For In3CoCu (P3m1), which biaxial strain in the (11-20) plane brings the density to 8.232 g/cm³? We accept a result within 0.010 g/cm³. Calculations are done with MACE-MPA-0, using MACE. The setting is limited to a fixed set. It can take -1, 0, +1 and +2 %, and nothing in between.

We start at 0 %. The result is 8.319 g/cm³. So far the value is too high. Physics helps here: stretching a crystal usually lowers its density. The next run therefore uses +2 % and gives 8.149 g/cm³. From the last two runs, a linear estimate gives about +1.0 %. The closest setting we can use is +1 %. This gives 8.232 g/cm³. Close enough. The search stops after three runs.